Reaching a target mean nearest-neighbour distance in NaAgBrCl (R3m) by adjusting the biaxial strain in the (0001) plane

Which biaxial strain in the (0001) plane gives NaAgBrCl (R3m) a mean nearest-neighbour distance of 2.843 Å, within 0.001 Å? Calculations with PBE+D3, carried out in SIESTA 5.4.2, settle this. No settings other than 0, +1, +2 and +3 % can be run.

The initial run is made at 0 % and gives 2.835 Å.
Because stretching a crystal usually moves its atoms apart, the search can respond to a value that is too low in a definite way. It continues with +1 %. That run gives 2.843 Å.
The target of 2.843 Å is thus met within the tolerance. The search ends after two runs.